**Candidates from crystals of space group P3m1 that contain tin for a required elastic constant C33**

The task is to pick out, from 9 crystals of space group P3m1 that contain tin, a crystal whose elastic constant C33 is 99 GPa within 20 GPa. Candidates are run one after another with PBE in VASP. The candidates and their formation energies, known from earlier runs:

| candidate | formation energy (eV/atom) |
|---|---|
| SiSnP2 | -0.04 |
| GeSn2Te2Se | -0.26 |
| Cd2SnSeS2 | -0.43 |
| Si4SnC5 | 0.05 |
| Si4GeSn | 0.11 |
| SiGe3Sn2 | 0.09 |
| Si3SnC4 | 0.12 |
| GeSn | 0.08 |
| MgSnN2 | -0.24 |

In earlier results for crystals of space group P3m1 that contain tin, a higher elastic constant C33 was mostly found together with a higher formation energy. This steers the choice.

The first crystal calculated is SiSnP2, giving 5 GPa. That is below the target. Moved to a higher formation energy with GeSn, at 0.08 eV/atom. Result: 91 GPa. This crystal meets the target of 99 GPa. Search ended after two runs.